### Reaching a target volume per atom in KNa2S3 (Amm2) by adjusting the strain along [100] under uniaxial stress

This section asks what strain along [100] under uniaxial stress brings the volume per atom of KNa2S3 (Amm2) to 26.08 Å³. A tolerance of 0.02 Å³ applies, and the calculations use PBE in VASP. Calculations are available only at 0, +0.75, +1.5 and +2.25 %.

The search begins at +1.5 %, which yields 26.04 Å³. The value so far is too low. It is known that stretching a crystal usually gives it more volume. The next run therefore uses +2.25 %, which gives 26.15 Å³. The settings +1.5 % and +2.25 % are neighbours, and their results enclose the target of 26.08 Å³. Both fall outside the tolerance. Of the two, +1.5 % is closer, with 26.04 Å³. The target would be reached at about +1.77 % on a straight line between them.